At which pressure the basal-plane phonon-limited resistivity at 300 K of MoC (WC type) comes to 6.5 μΩ cm, within 0.1 μΩ cm, is settled here by calculations with PBEsol in the unnamed plane-wave code. Only the settings 0, 5, 10, 15 and 20 GPa were available for the runs.

First, 0 GPa is tried, giving 7.2 μΩ cm.

A value that is too high at an end of the range leaves just one direction to go. So the search moves to 10 GPa. This run gives 6.5 μΩ cm.

Since this result is close enough to the target of 6.5 μΩ cm, the search ends.